Calculations with SevenNet-l3i5 in SevenNet are used to find at which biaxial strain in the (001) plane the density of Y2TaNbO8 (C2) equals 6.38 g/cm³, within 0.01 g/cm³. Calculations are available only at -2, -1, 0, +1 and +2 %.

A first run at 0 % yields 6.31 g/cm³. The value found up to this point is too low. Stretching a crystal usually lowers its density, so the search moves to −2 %, where the result is 6.45 g/cm³. By a linear estimate from the last two runs, the target lies at about −1.0 %. The closest setting that can be used is −1 %, and it gives 6.38 g/cm³. Since the value is now within the tolerance, no further runs are needed. The search took three runs in all.